This search runs through 8 crystals of space group Im-3m that contain oxygen, one calculation at a time, until one has a Debye temperature of 430.64 K, within 6.00 K. All calculations use MACE-MPA-0 in MACE.

Earlier calculations already provide the volume per atom of each candidate, as listed below.

| candidate | volume per atom (Å³) |
|---|---|
| Ba3SrHf4O12 | 14.701 |
| Ba4Hf3NbO12 | 14.761 |
| Re3MoO12 | 13.798 |
| Ca12Si3SnO4 | 22.054 |
| MoTe3O12 | 13.946 |
| Ca12SiSn3O4 | 22.762 |
| Ba4HfNb3O12 | 14.496 |
| Ba4TiSn3O12 | 14.225 |

Among crystals of space group Im-3m that contain oxygen, a larger volume per atom has mostly gone together with a lower Debye temperature in earlier results, and the search makes use of this.

1. The first candidate is Ba3SrHf4O12, whose Debye temperature comes out at 462.06 K.
2. Too high, so we move to a larger volume per atom. The choice is Ca12Si3SnO4, whose volume per atom is 22.054 Å³, and its result is 431.46 K.

That result lies within the tolerance, which makes this crystal the one being sought. The search ends after two runs.